In this exercise, the minimum direct gap of 13 crystals of three elements is calculated candidate by candidate with r2SCAN in the unnamed plane-wave code, until one is found at 2.5 eV within 0.1 eV. Earlier work has established the volume per atom of all candidates. The values are as follows.

| candidate | structure | volume per atom (Å³) |
|---|---|---|
| TiC2O6 | C222 | 11.281 |
| SrCaO2 | P-3m1 | 15.300 |
| MgBe2As2 | P-3m1 | 15.871 |
| Sr3MgO4 | P4/mmm | 15.614 |
| PbTiO3 | R3m | 12.542 |
| TlAgTe | Pnma | 28.508 |
| Ga2GeTe | I-42d | 26.519 |
| In3SbP2 | I-4m2 | 28.689 |
| WPbO4 | I4_1/amd | 17.335 |
| Hf2GeO6 | P-3m1 | 10.211 |
| Al2InP3 | P3m1 | 22.186 |
| Ga8As7P | P3m1 | 22.421 |
| InCuO2 | R-3m | 13.671 |

Since earlier results for crystals of three elements show that a larger volume per atom mostly accompanies a smaller minimum direct gap, we let the volume per atom guide the choice.

The first calculation, for WPbO4, yields a minimum direct gap of 4.0 eV.

The value lies above the target, which points to a crystal with a larger volume per atom. For Ga8As7P, with 22.421 Å³, the result is 1.0 eV.

Too low a value calls for a smaller volume per atom. The next candidate is Al2InP3, at 22.186 Å³, and it yields 2.4 eV.

The target is met by Al2InP3, at 2.4 eV. In all, three runs were needed.